**Finding the biaxial strain in the (10-10) plane that gives Si3Ge (P3m1) a chosen minimum optical phonon frequency**

The minimum optical phonon frequency of Si3Ge (P3m1) is to be brought to 73 cm⁻¹, within 1 cm⁻¹, by varying the biaxial strain in the (10-10) plane. Each run is a GFN1-xTB calculation in tblite 0.8.0. Runs are possible only at the following settings: -1, 0, +1 and +2 %.

A first run at 0 % yields 76 cm⁻¹. The value is above the target, but one run cannot show the direction. At +2 % the result is 81 cm⁻¹. A straight line through the last two runs reaches the target at about -1.2 %. The nearest available setting is -1 %, which gives 73 cm⁻¹. This matches the target of 73 cm⁻¹ within the tolerance, so the search ends after three runs.